**Selecting from crystals of space group Immm by formation energy**

We searched 8 crystals of space group Immm for one with a formation energy of −2.4719 eV/atom, within 0.0700 eV/atom. Each candidate was calculated in turn with vdW-DF-C09 in SIESTA. The table lists the mean atomic mass of each candidate, which was already known.

```
candidate,mean atomic mass (u)
Sr2CuSO2,50.5
Sr2CuO3,47.8
YIn2N3,60.1
Ba3Al2Pb2,125.8
Sr2CuS3,55.8
HgPb2Te3,166.3
Sr2CuS2O,53.2
Ni2Pt,104.2
```

The choice of candidates followed a trend from earlier results for crystals of space group Immm. In these, the mean atomic mass and the formation energy mostly rise together.

Ni2Pt was calculated first. It gives −0.0550 eV/atom. To lower the result, we chose Sr2CuO3, whose mean atomic mass is lower (47.8 u). This gives −2.4391 eV/atom. The result is within the tolerance, so the search ends with this crystal after two runs.